Question: what pressure gives CdSiSbN (P3m1) a density of 5.245 g/cm³, within 0.006 g/cm³? Runs at several settings with LAK in VASP answer it. The available settings are 0, 0.5, 1 and 1.5 GPa. Runs at other values are not possible.

Run 1 is at 0 GPa. It gives 5.170 g/cm³. So far the result is too low. From physics we know that pressure raises the density. Following that, the next run is at 0.5 GPa, which gives 5.209 g/cm³. The linear estimate from the last two runs is about 0.96 GPa. The nearest setting that can be used is 1 GPa. It gives 5.247 g/cm³. That is close enough to the target 5.245 g/cm³, and the search ends after three runs.